Searching among point defects in crystals that contain oxygen for a chosen maximum gap near the Fermi level

A maximum gap near the Fermi level of 7.5 eV, within 0.3 eV, is the target. The 9 candidates are point defects in crystals that contain oxygen, and each is calculated individually with HISS+SOC in the unnamed code.

The table below lists the distance to the site's neighbours for each candidate. The values come from earlier calculations.

\begin{tabular}{lrrr}
\hline
candidate & crystal structure & defect & mean distance to neighbours (Å) \\
\hline
Ta2O5 & Cmmm & 8.33\% Bi & 2.0401 \\
La2Zn2SbAsO2 & P4mm & Cd-doped, cell of 32 atoms & 2.8553 \\
LaAsO4 & I4\_1/a & P-doped, cell of 60 atoms & 1.5410 \\
ZnAl2O4 & spinel & 25\% Se & 2.1332 \\
BaTiO3 & R3m & Ca-doped, cell of 45 atoms & 2.7777 \\
Bi2TeO2 & I4/mmm & 25\% Sb & 2.0957 \\
MgBi2O6 & P4\_2/mnm & 6.25\% As & 1.8493 \\
BaMg2P2O8 & R-3 & 25\% As & 1.6696 \\
Bi2SeO2 & I4/mmm & 12.5\% Te & 3.5593 \\
\hline
\end{tabular}

Earlier results for point defects in crystals that contain oxygen point to a relation between distance to the site's neighbours and maximum gap near the Fermi level. A larger distance to the site's neighbours mostly comes with a smaller maximum gap near the Fermi level. The search is guided by this relation.

1. Cd-doped La2Zn2SbAsO2 is calculated first. The result is 1.0 eV.
2. Being below the target, this calls for a candidate with a smaller distance to the site's neighbours. P-doped LaAsO4, at 1.5410 Å, gives 7.5 eV.

This crystal is therefore the one that was sought.